**Search over strain along [110] under uniaxial stress for a wanted mean nearest-neighbour distance of ZnS (zinc blende)**

What strain along [110] under uniaxial stress brings the mean nearest-neighbour distance of ZnS (zinc blende) to 2.358 Å, within 0.001 Å? This was settled by calculations with PBE, using VASP. The answer has to be looked for among -2.4, -1.6, -0.8 and 0 %, since runs are possible at these settings only.

At -2.4 %, the first run gave 2.345 Å. It is known that stretching a crystal usually moves its atoms apart. With the current value too low, the search was therefore moved to -0.8 %, where 2.353 Å was found.

A straight line through the last two results gives about +0.20 % for the target. The nearest available setting is 0 %, which gave 2.358 Å. The tolerance is met by this value, so the search was concluded.